**Tuning the minimum direct gap of Al2O3 (C2/m) through the thickness of a film with (100) faces**

The goal is to find the thickness of a film with (100) faces at which the minimum direct gap of Al2O3 (C2/m) comes to 4.447 eV, give or take 0.010 eV. The tool for this is LDA, run in Quantum ESPRESSO 7.5. Runs were possible at a fixed set of values, namely 5.7, 11.4, 17 and 22.7 Å.

The first run, at 22.7 Å, gives 4.691 eV. The first run sat at one end of the range of settings, and its result came out too high. That leaves settings on one side only. The next run, at 11.4 Å, gives 4.633 eV. The last step went the right way, but not far enough. The next run goes further, to 5.7 Å, and gives 4.442 eV. It lies within the tolerance of the target. No further run is needed.